### Minimum direct gap of crystals that contain selenium and selection of a candidate

For 8 crystals that contain selenium, the task is to find one whose minimum direct gap equals 0.54 eV within 0.01 eV, by calculating the minimum direct gap of single candidates in VASP with rev-vdW-DF2.

For each candidate, the mean nearest-neighbour distance has been obtained in earlier calculations. These values are listed here.

```
candidate          mean nearest-neighbour distance (Å)
WMo3Te6Se2 (Cm)                                  2.639
CuBiSeCl2 (Cmcm)                                 2.634
AlSiSe (R-3m)                                    2.420
MgPbSeS (Amm2)                                   2.688
GaSe (P6_3/mmc)                                  2.468
Ge3TeSeS (P3m1)                                  2.699
Ge5Sn3Se5S3 (Pm)                                 2.583
Bi6Te3Se4S2 (P-1)                                2.895
```

In earlier results for crystals that contain selenium, the mean nearest-neighbour distance and the minimum direct gap mostly move in opposite directions: a larger mean nearest-neighbour distance goes with a smaller minimum direct gap. This trend is used in selecting the next candidate.

A first calculation for CuBiSeCl2 gave a minimum direct gap of 0.72 eV.

Since the value was above the target, Ge3TeSeS was tried next, with a larger mean nearest-neighbour distance of 2.699 Å. The result was 0.54 eV.

The value falls within the tolerance, so the search was stopped at this crystal.